Which of the crystals of space group R-3m that contain fluorine has the maximum zone-centre phonon frequency without LO shift we are after?

Which of 17 crystals of space group R-3m that contain fluorine has a maximum zone-centre phonon frequency without LO shift of 434.7 cm⁻¹, within 10.0 cm⁻¹? We calculate the maximum zone-centre phonon frequency without LO shift with SevenNet-0 in SevenNet, one candidate at a time.

The table below lists the volume per atom for each candidate, taken from earlier calculations.

```
candidate   volume per atom (Å³)
LiAlF4                       9.5
SrReF6                      14.2
NaIF2                       22.6
CuSbF4                      13.8
Au2O3F                      15.5
ScCuF4                      12.5
LiGaF4                      10.2
Rb4AsF                      34.4
ScHgF4                      14.7
CuAsF4                      12.5
GaCuF4                      11.3
AlCuF4                      10.8
KIF2                        24.3
NaLiBi2F12                  18.7
CdSnF4                      15.2
LiScF4                      11.5
YAgF4                       15.5
```

We pick candidates with one trend in mind. In earlier results for crystals of space group R-3m that contain fluorine, a larger volume per atom mostly came with a lower maximum zone-centre phonon frequency without LO shift. Starting with YAgF4, we get a maximum zone-centre phonon frequency without LO shift of 410.1 cm⁻¹. That is too low, so the next candidate should have a smaller volume per atom: CuSbF4, with 13.8 Å³. It gives 373.4 cm⁻¹. The result for CuSbF4 is further off, although the rule of thumb said otherwise. This shows that the volume per atom does not tell the whole story. We go on. Since we are below the target, we move to a smaller volume per atom and try AlCuF4, with a volume per atom of 10.8 Å³. This gives 638.2 cm⁻¹. That is too high, so the next candidate should have a larger volume per atom: ScCuF4, with 12.5 Å³. It gives 428.5 cm⁻¹. We are within the tolerance now, so the search stops here with this crystal after four runs.